At which strain along [0001] under uniaxial stress does the transverse strain of PbTiO3 (R3m) reach -0.243 %, to within 0.030 %? Calculations with MACE-MPA-0 in MACE 0.3.16 can answer that. The calculations can only be run at a fixed set of settings: -2, -1, +1 and +2 %.

Starting at -2 %, the calculation gives 0.284 %. The result so far is too high, and physics points the way: a crystal that is stretched in one direction usually shrinks across it. Moving accordingly to -1 % gives 0.136 %. A straight line through the last two runs reaches the target at about +1.6 %. The nearest available setting is +2 %, which gives -0.236 %. That meets the target within the tolerance, so no further runs are needed.